Calculations (PBE+D3(BJ), GPAW 26.7.0) are used to find at which biaxial strain in the (0001) plane the density of MgI2 (R-3m) equals 4.75 g/cm³, to within 0.01 g/cm³. The available settings are limited to -2.4, -1.6, -0.8 and 0 %.

At 0 %, 4.58 g/cm³ is obtained. The value so far is too low. Since stretching a crystal usually lowers its density, the next setting was taken on the side this indicates: −1.6 %, which gave 4.69 g/cm³. By a straight line through the two latest results, the target lies at about −2.47 %. The run at −2.4 %, nearest to it, gives 4.75 g/cm³. This falls within the tolerance, so no further settings were tried.